**Finding the biaxial strain in the (001) plane that gives BP (zinc blende) its target in-plane stress**

At which biaxial strain in the (001) plane does the in-plane stress of BP (zinc blende) come to 8.54 GPa, within 0.90 GPa? We answer this with PBEsol runs in VASP. We can run the calculations only at -2.4, -1.2, +1.2 and +2.4 %.

Starting point −2.4 %. Result: −10.16 GPa. The value so far is too low. Since more stretching needs more tensile stress, the next run moves to +1.2 %, which gives 4.48 GPa. A straight line through the last two runs reaches the target at about +2.2 %. The nearest available setting is +2.4 %, and it gives 8.59 GPa. This is within the tolerance, so the search stops here.